Which of 11 sheets that contain selenium has a density of states near the Fermi level of 0.299 states/eV per atom, within 0.020 states/eV per atom? We calculate the density of states near the Fermi level one candidate at a time with LDA in CP2K. Earlier calculations give the mean nearest-neighbour distance of each candidate, listed below.

| candidate | form | mean nearest-neighbour distance (Å) |
|---|---|---|
| ZrSnTeSe3 | single layer | 2.67 |
| Bi3Se4 | single layer | 2.88 |
| CuSe | 2 layers | 2.39 |
| TiSe2 | 5 layers | 2.52 |
| TiSnSe4 | single layer | 2.56 |
| GaAgSeS | single layer | 2.40 |
| Ti3Se4S2 | single layer | 2.43 |
| Ga2GeSe4 | single layer | 2.53 |
| Cr3Se4 | single layer | 2.48 |
| V3Se4S2 | single layer | 2.36 |
| NiSe | 4 layers | 2.32 |

Since earlier results for sheets that contain selenium mostly pair a larger mean nearest-neighbour distance with a lower density of states near the Fermi level, we choose candidates accordingly.

Starting with GaAgSeS, we obtain a density of states near the Fermi level of 0.655 states/eV per atom.

To bring the value down, the search moves to a larger mean nearest-neighbour distance and takes ZrSnTeSe3 (2.67 Å), which gives 0.174 states/eV per atom.

By a linear estimate the target lies at a mean nearest-neighbour distance of about 2.60 Å. TiSnSe4 (2.56 Å) is the nearest candidate left and gives 0.209 states/eV per atom.

Since the value falls short, we try TiSe2, whose mean nearest-neighbour distance is smaller at 2.52 Å. It gives 0.312 states/eV per atom.

This crystal is the one we were looking for, and the search ends here after four runs.